Which of 11 crystals that contain magnesium has a minimum direct gap of 3.6 eV, within 0.1 eV? Candidates were calculated one at a time using PBEsol in Quantum ESPRESSO 7.5.

The table below records the volume per atom of each candidate, as obtained in earlier calculations.

```
candidate   structure  volume per atom (Å³)
SrMg2As2        P-3m1                 24.58
Mg3ZnGe2O8       R-3m                 10.17
Mg2SiGeO6        C2/m                  8.69
CaMg2As2        P-3m1                 22.92
Mg5HgTe3S3       P3m1                 28.05
MgCdSe2         I-42d                 27.14
MgTe         P4_2/mnm                 34.86
Mg4CdSe3S2      I-4m2                 25.02
SrMgSe2          R-3m                 24.71
MgAl4HgO8       F-43m                 10.25
MgAg2C2O6         R-3                 10.93
```

Earlier results for crystals that contain magnesium showed that those with a larger volume per atom mostly had a smaller minimum direct gap. This trend was used to choose the next candidate.

A first calculation for CaMg2As2 returned 1.6 eV. The value was below the target. Mg2SiGeO6 followed, with a smaller volume per atom of 8.69 Å³, and yielded 3.6 eV. This crystal satisfied the criterion, and the search was closed.